A crystal with the wanted minimum optical phonon frequency among crystals of two elements

To find which of 14 crystals of two elements reaches a minimum optical phonon frequency of 127.19 cm⁻¹ (within 4.00 cm⁻¹), I calculated candidates one after the other using PET-OMat-S in UPET.

Here is the bulk modulus for each candidate, taken from earlier calculations:

| candidate | structure | bulk modulus (GPa) |
|---|---|---|
| Ni4Pt3 | C2/m | 213.4 |
| Cu3Ru | R-3m | 169.0 |
| NiCu7 | Fm-3m | 152.1 |
| Co3Pb2 | R-3m | 67.0 |
| TiW4 | R-3m | 251.8 |
| Ta2Cu3 | I4/mmm | 163.6 |
| Ta3Se4 | C2/m | 100.2 |
| WMo3 | P2/m | 259.4 |
| ZrZn3 | Cu3Au type | 92.4 |
| V2W3 | C2/m | 246.5 |
| MnFe2 | Fmmm | 168.4 |
| GeO2 | Pa-3 | 231.1 |
| AlAu5 | P-62m | 127.4 |
| VRu3 | Cu3Au type | 259.3 |

To choose, I relied on what earlier results show for crystals of two elements: where the bulk modulus is higher, the minimum optical phonon frequency is mostly higher too.

Co3Pb2 came first and gave 38.51 cm⁻¹.

That is too low, so the next candidate needed a higher bulk modulus: Ni4Pt3, with 213.4 GPa. It gave 88.64 cm⁻¹.

The value was below the target. Going to a higher bulk modulus meant VRu3, at 259.3 GPa, which gave 129.70 cm⁻¹.

That matches the target of 127.19 cm⁻¹, so the search among the crystals ended here after three runs.